### The share of Ga replaced by In required for a chosen band gap in AlGa5N6 (P31m)

Our task is to locate the share of Ga replaced by In that brings the band gap of AlGa5N6 (P31m) to 1.5 eV, within 0.2 eV, by means of PBEsol+D3(BJ) calculations in GPAW 26.7.0. It should be mentioned that the crystal structures had been relaxed with r2SCAN before these values were calculated. The admissible settings for a run are 0, 20, 60, 80 and 100 %. No other values can be treated.

The calculation at 0 %, our starting point, gives 2.3 eV. The first run was made at the extreme setting, and the value obtained is too high. Only settings on one side remain, so 20 % is taken next. It gives 1.8 eV. The change was in the right sense but too small. The next run is therefore made further on, at 80 %, and gives 0.6 eV. The results at 20 % and 80 % lie on either side of the target, so we choose 60 %, which lies between them. This gives 1.0 eV. We conclude that the target of 1.5 eV cannot be met with the available settings. It falls between the results for 20 % and 60 %, neighbours in the list, and both miss the tolerance. The closest result, 1.8 eV, belongs to 20 %. A linear fit between the two points reaches the target at about 35 %.